Calculations with optB88-vdW in CP2K 2026.2 determine the biaxial strain in the (0001) plane that brings the density of TaWS4 (P-6m2) to 7.14 g/cm³ within 0.01 g/cm³. The available settings are limited to -1, -0.5, 0, +0.5 and +1 %.

The first run, at +0.5 %, gives 7.09 g/cm³. The value so far is too low. Since stretching a crystal usually lowers its density, the next setting is -0.5 %, which gives 7.20 g/cm³. A straight line through the last two runs reaches the target at about +0.05 %. The nearest available setting, 0 %, gives 7.14 g/cm³. That matches 7.14 g/cm³ within tolerance, and the search stops here, after three runs.

Below are all runs, in the order they were made.

```
strain (%),density (g/cm³)
0.5,7.09
-0.5,7.20
0,7.14
```